At which biaxial strain in the (0001) plane does the density of BaZrNi10 (P6/mmm) come to 8.199 g/cm³, within 0.020 g/cm³? Calculations with CHGNet 0.3.0, run in the chgnet package, are used to find out. Runs can be carried out at -2, -1, 0, +1 and +2 %, and nowhere in between.

At 0 %, the first calculation gives 8.111 g/cm³.

At this stage the result is too low. It is known that stretching a crystal usually lowers its density, so the search moved to -2 %, which gave 8.290 g/cm³.

The last two runs, joined by a straight line, reach the target at approximately -1.0 %. The next run is therefore at -1 %, which gives 8.201 g/cm³.

As this is within the tolerance around the target, the search ends.

All runs described above are listed below in the order in which they were carried out.

| strain (%) | density (g/cm³) |
|---|---|
| 0 | 8.111 |
| -2 | 8.290 |
| -1 | 8.201 |